## Finding a crystal with a chosen surface energy among films with (100) faces

Which of 15 films with (100) faces has a surface energy of 0.79 J/m², within 0.07 J/m²? We calculate the surface energy with PET-OMat-S+D3(BJ) in UPET, one candidate after another. Previous calculations already determine the mean nearest-neighbour distance for every candidate, which the table summarises.

```
candidate        crystal structure    film  mean nearest-neighbour distance (Å)
Al2InP3(100)                 I-4m2   7.9 Å                                 2.38
Mg5ZnO6(100)                  C2/m   4.5 Å                                 2.08
Zn2SeS(100)                 Pmn2_1   3.9 Å                                 2.30
Ga2In3P5(100)                   C2  13.5 Å                                 2.43
B3PN2(100)                    Imm2   4.1 Å                                 1.58
CdHgS2(100)                 Pca2_1   3.6 Å                                 2.47
MgCd2Se3(100)                I-4m2  10.7 Å                                 2.59
NbAs2(100)                    C2/m   8.2 Å                                 2.61
LaAlO3(100)                 I4/mcm   5.4 Å                                 1.95
GaInAg2Se4(100)                I-4   9.0 Å                                 2.46
AlIn4As5(100)                I-4m2   4.3 Å                                 2.57
ZnHg2TeS2(100)                Imm2   4.3 Å                                 2.41
Hg3Te2Se(100)                I-4m2   4.5 Å                                 2.70
In2PN(100)                  Pmn2_1   3.8 Å                                 2.20
K5Sr2As3(100)               I4/mmm   8.1 Å                                 3.26
```

Among films with (100) faces, a larger mean nearest-neighbour distance mostly goes with a lower surface energy, according to earlier results. The search uses this to pick the next candidate.

We calculate Zn2SeS(100) first and obtain 0.48 J/m².

The value falls short of the target, so we move to In2PN(100), whose mean nearest-neighbour distance of 2.20 Å is smaller. It gives 0.81 J/m².

This crystal meets the target of 0.79 J/m², and the search stops.